This search asks which strain along [100] under uniaxial stress gives Ba2ZrTiO6 (Amm2) a minimum direct gap of 3.011 eV, to within 0.006 eV. Each step is an LDA calculation in Quantum ESPRESSO 7.5. A prior relaxation with PBE fixes the crystal structures used here. We can compute the crystal only at -1, -0.5, 0, +0.5 and +1 %.

The search opens at -1 % with a result of 3.145 eV. The search starts at an extreme setting, and the value there is too high. That leaves only one direction to go. Setting -0.5 % comes next and yields 3.103 eV. A linear estimate from the last two results points to about +0.60 %. We run the closest setting, +0.5 %, and get 3.029 eV. The last step went the right way but not far enough, so we move on to +1 %. It gives 2.997 eV. Between +0.5 % and +1 %, which are adjacent settings, the result passes through 3.011 eV somewhere, but neither setting lands close enough. +1 % gets nearest, at 2.997 eV. A straight-line estimate places the crossing at about +0.78 %.